We seek the biaxial strain in the (0001) plane at which WC (WC type) has a density of 16.103 g/cm³, to within 0.050 g/cm³. The answer comes from PBE calculations run in GPAW. The accessible settings are limited to -3, -2, -1 and 0 %.

Starting at 0 %, the calculation returns 15.469 g/cm³.

The value so far is too low. It is known that stretching a crystal usually lowers its density. The next run therefore uses -2 %, which gives 15.987 g/cm³.

Since the last step fell short, the setting is pushed further to -3 %. The result is 16.253 g/cm³.

Between -3 % and -2 % there is no further setting to try. The target of 16.103 g/cm³ lies between their results, yet both miss the tolerance. The nearer result, 15.987 g/cm³, belongs to -2 %. A linear estimate puts the crossing at about -2.4 %.